Among 10 crystals of space group P-6m2, which one has a mean nearest-neighbour distance of 2.88 Å, within 0.02 Å? Calculations with PBE in VASP 6.6.1 check one candidate at a time. Each candidate's mean atomic mass is known in advance. It is given below.

| candidate | mean atomic mass (u) |
|---|---|
| LaGaIn | 107.82 |
| LaDyRu6B3C | 79.36 |
| Zn2AgAuPd2 | 108.07 |
| Al2Ga2Fe7 | 53.12 |
| InAgAu3Bi | 170.43 |
| NbAlMoC | 56.96 |
| Co4WMo3 | 88.43 |
| Ag4Pt3Ir | 151.12 |
| Ti2Pb2P3Cl3 | 70.94 |
| LiScO2 | 20.97 |

For crystals of space group P-6m2, those with a higher mean atomic mass mostly have a larger mean nearest-neighbour distance. This guides the choice.

The calculation for Ti2Pb2P3Cl3 comes first. It gives a mean nearest-neighbour distance of 2.64 Å.

Below the target. The next candidate, Zn2AgAuPd2, has a higher mean atomic mass of 108.07 u. It gives 2.64 Å.

This is too low, so we need a higher mean atomic mass. Ag4Pt3Ir has 151.12 u. Its result is 2.78 Å.

The result is below the target. We pick a crystal with a higher mean atomic mass. This is InAgAu3Bi, at 170.43 u. It gives 2.88 Å.

This crystal fits. The search stops here.